The aim is to establish, by PBEsol calculations in SIESTA, the pressure at which the lattice parameter c of ZrO2 (P4_2/nmc) equals 5.1846 Å to within 0.0030 Å. For this study, calculations are possible at 0, 1.5, 3 and 6 GPa and at no other setting.

Starting at 1.5 GPa, the value obtained is 5.1649 Å.

With the current result too low, the search moves to 0 GPa, because pressure usually shortens the lattice parameters. The new value is 5.1833 Å.

That lies within tolerance, and no further runs are needed.